For Al2PbS4 (Cccm), the volume per atom should reach 23.25 Å³, within 0.06 Å³. The biaxial strain in the (001) plane needed is found with PET-OMat-S in UPET 0.3.1. Calculations are available only at -2, -1, 0, +1 and +2 %.

At +2 %, the first run gives 24.44 Å³.

The value so far is too high. Since stretching a crystal usually gives it more volume, the next setting is 0 %, which gives 23.82 Å³.

A linear estimate from the last two runs puts the target near -1.8 %. The closest available setting is -2 %, which gives 23.24 Å³.

The result is within the tolerance, and no further run is needed.